Search among crystals of four elements for a given band gap

Which of 14 crystals of four elements has a band gap of 1.19 eV, within 0.10 eV? Runs with RPBE in GPAW test one candidate at a time. These calculations start from structures relaxed with another method, LDA. For every candidate, the mean atomic mass is known in advance. It is listed below.

```
candidate   structure  mean atomic mass (u)
Ca2ZnWO6       P2_1/c                  42.5
Sc8AlInN10       P2/m                  32.1
TaNb2PbO6        Amm2                  67.0
In7BAs2P6          Pm                  71.9
Ba2ZrHfO6      P4/mmm                  64.0
KLaTi2O6        Fm-3m                  37.0
Li2NbOsO6          R3                  39.3
Mg2TiGeO6          R3                  26.5
Zn5CdHg2S8         Pm                  68.6
TaWMoAs3         Amm2                 114.3
AlIn7As2P6         Pm                  72.9
Os2P2NCl           Pc                  82.0
K2SnBi2S6       P-31m                  73.4
TaWMoP3          Amm2                  92.3
```

Guide for the search: in earlier results for crystals of four elements, the band gap is mostly smaller where the mean atomic mass is higher.

1. The first candidate, Os2P2NCl, gives 0.21 eV.
2. The result is too low. Next is a crystal with a lower mean atomic mass: Ba2ZrHfO6, with 64.0 u. It gives 3.48 eV.
3. A linear estimate places the target near a mean atomic mass of 76.6 u. The next candidate is K2SnBi2S6 (73.4 u), the closest of those remaining, with a result of 1.20 eV.

The result is within the tolerance. This crystal is the answer. The search took three runs.